Search over share of S replaced by Te for a given density of AgCSN (R3m)

This search varies the share of S replaced by Te for AgCSN (R3m). The target density is 3.3 g/cm³, within 0.1 g/cm³. Each run is a calculation with PET-MAD-S 1.6 in UPET 0.3.1. Runs are possible only at 0, 33.3, 66.7 and 100 %.

The first run, at 66.7 %, gives 3.5 g/cm³. The result lies above the target. A second run at 33.3 % is needed to find the direction. It gives 3.3 g/cm³. This lies within the tolerance. The search is complete after two runs.